## A target formation energy among crystals that contain lead

Calculations with PBE in Quantum ESPRESSO are run on one candidate at a time to find which of 10 crystals that contain lead has a formation energy of -2.539 eV/atom, within 0.100 eV/atom.

Earlier calculations give the volume per atom of each candidate, and these values are listed in the following table.

| candidate | volume per atom (Å³) |
|---|---|
| BaSr2Hf4PbO12 (I4/mmm) | 14.482 |
| HfSnPb2O6 (Fm-3m) | 14.207 |
| Cs2TlPb3I9 (P-3m1) | 51.801 |
| BaTi3Pb2O9 (Cmmm) | 12.676 |
| Y6SnPb (P4/mmm) | 28.633 |
| GePb2O6 (C2) | 13.875 |
| CdNi2Pb (P-6m2) | 18.294 |
| CsPbBr2Cl (P4/mmm) | 41.367 |
| SrTi2PbO6 (Cmcm) | 12.344 |
| Fe3SnPb (R-3m) | 17.147 |

In earlier results for crystals that contain lead, a higher formation energy mostly appears together with a larger volume per atom, and the search used this relation to decide which candidates to calculate. A first calculation, for HfSnPb2O6, returns -1.947 eV/atom. To bring the value down, the search turns to SrTi2PbO6, which has a smaller volume per atom of 12.344 Å³. Its result is -2.719 eV/atom. The result is too low. A crystal with a larger volume per atom is chosen next, namely GePb2O6, with 13.875 Å³, and the calculation gives -1.001 eV/atom. The result is too high. A crystal with a smaller volume per atom is chosen next, namely BaTi3Pb2O9, with 12.676 Å³, and the calculation gives -2.552 eV/atom. That result matches the target of -2.539 eV/atom, so this crystal is the one that was sought.